For Ca4P2O (I4/mmm), the task is to find the biaxial strain in the (110) plane at which the band gap comes to 1.344 eV, give or take 0.005 eV. The runs were done with rev-vdW-DF2 in CP2K 2026.2. One thing to be aware of is that the setting cannot be varied freely. Runs are possible at 0, +0.75, +1.5 and +2.25 % and at no other values.

At 0 %, the starting point, the result is 1.247 eV. Starting at an extreme setting has a useful consequence here: the value was too low, so every remaining candidate lies on the same side. The next run used +0.75 % and returned 1.291 eV. From the last two runs, a linear estimate gives about +1.65 %. Taking the nearest available setting, +1.5 %, the result is 1.331 eV. This is closer, but still short of the target. So I went on to +2.25 %, which gives 1.345 eV. That is within the tolerance, so the search stops here. Exactly 1.344 eV would lie at about +2.196 %, judging by interpolation between the runs.